**The pressure at which Al2SeS (R3m) reaches a given effective hole mass**

At which pressure does the effective hole mass of Al2SeS (R3m) reach 0.431 mₑ, within 0.005 mₑ? Calculations with PBE+D3(BJ) in VASP 6.6.1 answer this. Only a discrete set of settings can be examined here, namely 0, 1.5, 3 and 4.5 GPa.

Starting at 0 GPa, we find 0.512 mₑ. The first run used a setting at one end of the available range, and its value came out too high. Only the settings on one side of it therefore remain, and the next is 3 GPa, which gives 0.421 mₑ. Between the results at 0 GPa and 3 GPa lies the target, so we calculate next at 1.5 GPa, which lies between them, and find 0.447 mₑ. Here the search finds no suitable setting. The target of 0.431 mₑ falls between the results for 1.5 GPa and 3 GPa, yet both miss it by more than the tolerance. The best available choice is 3 GPa, with 0.421 mₑ. Linear interpolation between the two results suggests the target would be met at about 2.4 GPa.